This entry determines the share of Mo replaced by W at which the electron affinity of MoS2 (single layer) reaches 3.673 eV, within 0.020 eV, using PBE calculations in GPAW 26.7.0. Structural relaxation preceded these calculations and was done with PBEsol. The data cover the settings 0, 25, 50, 75 and 100 % and no others.

A first calculation at 0 % returns 4.165 eV.

Too high a value at the very first setting, which lies at one end of the range, leaves settings on one side only. Of these, 50 % is tried next and gives 4.009 eV.

A further step in the same direction, to 100 %, returns 3.680 eV.

That result meets the target of 3.673 eV within the tolerance, so no further runs are needed.